Question: at what pressure is the band gap of H3C4S3N (P2_1/c) equal to 0.438 eV, within 0.010 eV? Method: r2SCAN+D3(BJ) calculations with the unnamed code. Only the settings 0, 0.5, 1 and 2 GPa are available for runs.

Start with 0 GPa: the result is 0.633 eV. The first result, taken at an end of the range, was too high. That leaves settings on one side only, so we go on with 0.5 GPa, which yields 0.589 eV.

A straight line through the last two runs reaches the target at about 2.22 GPa. The nearest available setting is 2 GPa, which gives 0.435 eV. This meets the target within the tolerance, and the search ends.